BeO (zinc blende): finding the biaxial strain in the (110) plane that gives the wanted minimum direct gap

At what biaxial strain in the (110) plane does the minimum direct gap of BeO (zinc blende) reach 7.08 eV, within 0.03 eV? We answer this with PBEsol calculations in Quantum ESPRESSO. Only a fixed set of settings can be run: -1, 0, +1 and +2 %.

At 0 %, the first run gives 7.57 eV. The result is too high. To see which way to go, we need a second run. At +1 % we get 7.33 eV. The linear estimate from the last two runs is about +2.0 %. The nearest setting is +2 %. There we get 7.10 eV. That falls within the tolerance. We are done after three runs.